# A search over crystals of space group F-43m for a given formation energy

Which of the 12 crystals of space group F-43m reaches a formation energy of -0.45 eV/atom, within 0.10 eV/atom? The candidates are calculated in turn with PBEsol, using Quantum ESPRESSO.

The following table gives the mean nearest-neighbour distance of the candidates, as obtained in earlier calculations.

| candidate | mean nearest-neighbour distance (Å) |
|---|---|
| Mg2CdPb | 3.142 |
| Li5SbO | 2.109 |
| Al4CoCuO8 | 1.916 |
| LiLaTiNbO6 | 2.107 |
| CsKPtF6 | 2.201 |
| AlNi2Au | 2.552 |
| ZrTiIr4 | 2.716 |
| TaAlAgIr | 2.728 |
| NaCaHfNbO6 | 2.148 |
| MnFeAgGe | 2.608 |
| TiNbCu4 | 2.549 |
| TlAgGeF6 | 2.019 |

In earlier results for crystals of space group F-43m, the mean nearest-neighbour distance and the formation energy mostly rise together: a larger mean nearest-neighbour distance goes with a higher formation energy. This is used to select the next candidate.

1. The first candidate is TaAlAgIr, and its formation energy comes out as -0.27 eV/atom.
2. The value is above the target, which points to a smaller mean nearest-neighbour distance. Accordingly, ZrTiIr4 (mean nearest-neighbour distance 2.716 Å) is calculated and gives -0.52 eV/atom.

Since this is within the tolerance, this crystal is the one that was looked for.